The goal is a minimum direct gap of 1.99 eV, within 0.10 eV, among 10 crystals of two elements. We calculate candidates one by one with r2SCAN+rVV10 in the unnamed plane-wave code. The table below lists the mean nearest-neighbour distance of each candidate from earlier calculations.

```
candidate  structure  mean nearest-neighbour distance (Å)
Al2O3           R-3c                               1.8536
WSe2        P6_3/mmc                               2.5304
BaO2          I4/mmm                               1.8748
TiO2            Pbcn                               1.8677
Nb2O5           Pmmn                               1.8558
HfO2        P4_2/mnm                               2.0809
TlF        rock salt                               2.7562
SnS2            R-3m                               2.5691
HfS2            R-3m                               2.5415
CdS         wurtzite                               2.5324
```

Earlier results for crystals of two elements suggest a rule of thumb. If the mean nearest-neighbour distance is larger, the minimum direct gap is mostly smaller, and this steers the search.

1. First comes TiO2, with a result of 3.10 eV.
2. This is too high, so we move to a crystal with a larger mean nearest-neighbour distance: HfO2, with 2.0809 Å. It gives 4.53 eV.
3. HfO2 moves the result away from the target, which shows the limits of the mean nearest-neighbour distance as a guide. We need a lower result, so we take SnS2, with a larger mean nearest-neighbour distance of 2.5691 Å. The calculation gives 2.02 eV.

This crystal matches the target of 1.99 eV, and the search ends.